The target is a mean nearest-neighbour distance of 1.8844 Å for Ge3Sn3N8 (P-6), within 0.0010 Å, and the setting to find is the biaxial strain in the (0001) plane. The runs used PET-MAD-S 1.6 in UPET. Runs are possible only at -2.4, -1.2, 0, +1.2 and +2.4 %.

The first setting is +2.4 %. The result is 1.9127 Å.
The value so far is too high. Since stretching a crystal usually moves its atoms apart, the next run was +1.2 %, which gave 1.9032 Å.
The linear estimate from the last two runs is about -1.2 %. The closest setting available is -1.2 %, giving 1.8900 Å.
From a straight line through the last two points, the target falls at about -2.2 %. At -2.4 %, the nearest setting, the result is 1.8842 Å.
This meets the target of 1.8844 Å within the tolerance, and the search stops after four runs.

The table lists every run from the steps above, in order.

| strain (%) | mean nearest-neighbour distance (Å) |
|---|---|
| 2.4 | 1.9127 |
| 1.2 | 1.9032 |
| -1.2 | 1.8900 |
| -2.4 | 1.8842 |